Target: a minimum direct gap of 3.53 eV, within 0.10 eV, among 14 crystals that contain nitrogen. Each candidate is calculated in turn with LDA in ABINIT. Structures were relaxed beforehand with PBE, not with the method used here. Each candidate's mean atomic mass is known from the start. The values are as follows.

| candidate | mean atomic mass (u) |
|---|---|
| Hf2SN2 (P6_3/mmc) | 83.41 |
| YSc2InN4 (I-4m2) | 43.71 |
| Sn3N4 (I-43d) | 58.88 |
| Al2GaB2N5 (R3m) | 21.53 |
| AlBN2 (P3m1) | 16.45 |
| GaN (zinc blende) | 41.87 |
| Si3N4 (I-43d) | 20.04 |
| Al2GaInN4 (P3m1) | 36.82 |
| SrZn2N2 (P-3m1) | 49.28 |
| GaAlN2 (P3m1) | 31.18 |
| YIn2N3 (Immm) | 60.09 |
| ZnSiN2 (R3m) | 30.37 |
| YScInN3 (I4mm) | 48.45 |
| Ge3N4 (I-43d) | 39.13 |

Earlier results for crystals that contain nitrogen show that those with a higher mean atomic mass mostly have a smaller minimum direct gap. This was used to guide the choice.

The search starts with GaN, for which a minimum direct gap of 1.59 eV is obtained.

Below target, so the next candidate has a lower mean atomic mass: Si3N4 at 20.04 u, giving 4.09 eV.

A straight line through the last two points meets the target at a mean atomic mass of about 24.93 u. Al2GaB2N5 is taken as nearest, at 21.53 u, and gives 3.48 eV.

With this, a crystal matching the target of 3.53 eV is identified. The search ends here.